# Target minimum direct gap: a search among crystals of three elements

Target: a minimum direct gap of 3.233 eV, within 0.100 eV, among 15 crystals of three elements. Candidates are calculated sequentially with r2SCAN+D3(BJ) in VASP. These calculations start from structures that had already been relaxed with PBE+D3(BJ). For all candidates, the mean atomic mass is available in advance:

| candidate | structure | mean atomic mass (u) |
|---|---|---|
| Ge2AsP | Cm | 62.8 |
| CdPTe3 | C2/m | 105.2 |
| SiSnS4 | P2/m | 45.8 |
| Al3B5N8 | Imm2 | 15.4 |
| GeSn3Se8 | P-3m1 | 88.4 |
| GaInTe2 | R3m | 109.9 |
| In2BrN | R3m | 80.9 |
| In2PBr | R3m | 85.1 |
| Sb4Se3S3 | Pmc2_1 | 82.0 |
| AlHO2 | Cmc2_1 | 15.0 |
| AlBN2 | Amm2 | 16.5 |
| AlB3N4 | P-6m2 | 14.4 |
| BiSbI | Cm | 152.5 |
| Ga2TeSe | P3m1 | 86.5 |
| K5PH2 | P4/mmm | 28.6 |

For crystals of three elements, earlier calculations indicate that a smaller minimum direct gap mostly accompanies a higher mean atomic mass. The candidates are ranked accordingly. The calculation for AlHO2, the first candidate, yields a minimum direct gap of 6.178 eV. Too high. The next choice is GeSn3Se8, whose mean atomic mass of 88.4 u is higher, and it yields 0.632 eV. From the last two results, a linear estimate places the target at about 54.0 u in mean atomic mass. Among those left, SiSnS4 is nearest, with 45.8 u, and returns 1.462 eV. Too low. The next choice is Al3B5N8, whose mean atomic mass of 15.4 u is lower, and it yields 2.052 eV. After four runs, the workflow stops without finding a suitable crystal. The rule that guided the search, taken together with the values obtained, places the required mean atomic mass between 15.0 u and 15.4 u. No untried candidate lies within that interval. The nearest value came from Al3B5N8, with 2.052 eV.